This study addressed the share of Te replaced by S required for a lattice parameter c of 3.6164 Å in ZrTe (WC type), within 0.0200 Å. The lattice parameter c was calculated with r2SCAN using the unnamed plane-wave code. Only the settings 0, 33.3, 66.7 and 100 % were available for the calculations.

The search began at 33.3 %, which gave 3.7466 Å. The value so far was too high, so a second calculation was performed at 66.7 % to determine the direction. This gave 3.6064 Å. The target of 3.6164 Å was thus met within the tolerance, and no further runs were made. From interpolation between the runs, the exact target of 3.6164 Å was estimated at about 64.3 %.